The task is to find the pressure at which K2TeCl6 (Fm-3m) has a band gap of 2.002 eV, to within 0.020 eV. I use PBEsol in VASP for the runs. Calculations can be run at 0, 1, 2 and 4 GPa, but not at values in between or beyond these.

The run at 2 GPa comes first and gives 2.163 eV. The value is above the target. With a single run I cannot tell which direction lowers it, so I try 4 GPa next and get 2.010 eV. The value is within the tolerance, which completes the search in two runs.